The question is at which biaxial strain in the (001) plane the Fermi velocity of LuAu (CsCl type) reaches 7.02 ×10⁵ m/s, within 0.01 ×10⁵ m/s. Calculations with PBEsol in VASP 6.6.1 provide the answer. Only the settings 0, +1, +2 and +3 % can be examined, as the runs are restricted to these values.

A first run at 0 % produces 7.20 ×10⁵ m/s. With the first run placed at one end of the range of settings and its result too high, the remaining candidates all lay on one side, and the following run, at +1 %, gave 7.10 ×10⁵ m/s. From the last two runs, a linear estimate puts the target at roughly +1.8 %. The closest setting that can be used is +2 %, where the value is 7.02 ×10⁵ m/s. That result falls within the tolerance, which brought the search to an end.